Which strain along [001] under uniaxial stress brings the minimum direct gap of GeSnO4 (Cmmm) to 1.06 eV, within 0.02 eV, was established by successive WC calculations with FLEUR. The underlying structures are those obtained from an earlier relaxation with PBEsol. Only the settings -3, -1.5, 0, +1.5 and +3 % can be examined, as the runs are restricted to these values.

Starting at 0 %, the calculation gives 0.96 eV. Since the value falls short of the target and one run gives no indication of direction, the next calculation is placed at −3 %, yielding 1.18 eV.

From the last two runs, a linear estimate puts the target at roughly −1.4 %. The closest setting that can be used is −1.5 %, where the value is 1.07 eV. This lies within the tolerance, and the search ended there.